Which shear strain between [0001] and [1-100] gives NbN (NiAs type) a mean nearest-neighbour distance of 2.165 Å, within 0.002 Å? Runs with HSE06 in the unnamed plane-wave code settle this. The available settings are 0, +1.12, +2.25 and +3.38 %. Runs cannot be performed anywhere else.

A first calculation at 0 % yields 2.196 Å.

The first run, at the outermost setting, gave a value that is too high. With that, the search can only move in one direction. Next comes +2.25 %, with a result of 2.175 Å.

Linearly, the target would lie at about +3.3 %. The closest setting available is +3.38 %. It gives 2.165 Å.

That is close enough to the target, so we stop here.